## Screening crystals that contain indium for a target band gap

Calculations with r2SCAN in GPAW were made one candidate at a time to find which of 12 crystals that contain indium had a band gap of 0.70 eV, with a tolerance of 0.05 eV. Before these calculations, the structures had been relaxed with a different method, PBEsol. Already known for all candidates was the mean atomic mass, as shown in the following table.

```
candidate              mean atomic mass (u)
In2BAs3 (P3m1)                           78
In2AsP (R3m)                             84
BaIn (CsCl type)                        126
InAgAu (half-Heusler)                   140
In2SbAs (R3m)                           107
GaIn2As2P (P3m1)                         80
GaIn2P3 (P3m1)                           65
YSc3InN5 (Cm)                            41
AlInAsP (Pmm2)                           62
Ga3InAsP3 (P3m1)                         61
GaInN2 (P3m1)                            53
GaIn2As2P (P-4m2)                        80
```

Previous results had indicated that, among crystals that contain indium, a higher mean atomic mass usually meant a smaller band gap, and candidates were chosen with this in view.

The search began with In2BAs3, which gave 0.00 eV. The value lay below the target. The next candidate therefore had a lower mean atomic mass: YSc3InN5, with 41 u, which gave 1.14 eV. A linear estimate from the last two results placed the target near a mean atomic mass of 55 u. The closest remaining candidate was GaInN2, with 53 u, which gave 0.69 eV. The search ended with GaInN2, whose value of 0.69 eV was close enough to 0.70 eV.